**Finding a crystal with the wanted volume per atom among crystals of space group P2_12_12_1**

Among 8 crystals of space group P2_12_12_1, we want one whose volume per atom comes to 11.5 Å³, within 0.7 Å³. Calculations run one candidate at a time with PBEsol in the unnamed code. The following table gives the known mean atomic mass of each candidate.

```
candidate,mean atomic mass (u)
Li2PbO2,51
TiVO4,27
Rb2PbO2,82
Ba3B2P4,62
Ba3B2As4,81
Ba3B2N4,54
Na2SnO2,39
TiSnO4,38
```

To pick the next candidate, it helps that in earlier results for crystals of space group P2_12_12_1, those with a higher mean atomic mass mostly had a larger volume per atom.

We start with Li2PbO2, which gives a volume per atom of 13.3 Å³. Being too high, this points towards a lower mean atomic mass. The candidate Na2SnO2, with a mean atomic mass of 39 u, gives 16.4 Å³. The step to Na2SnO2 went against expectations and away from the target. The mean atomic mass alone does not decide the outcome, and we continue from here. Being too high, this points towards a lower mean atomic mass. The candidate TiVO4, with a mean atomic mass of 27 u, gives 10.3 Å³. Too low a value calls for a higher mean atomic mass. The candidate TiSnO4, with 38 u, is calculated next and gives 11.7 Å³. That fits the target of 11.5 Å³, so this crystal is the answer.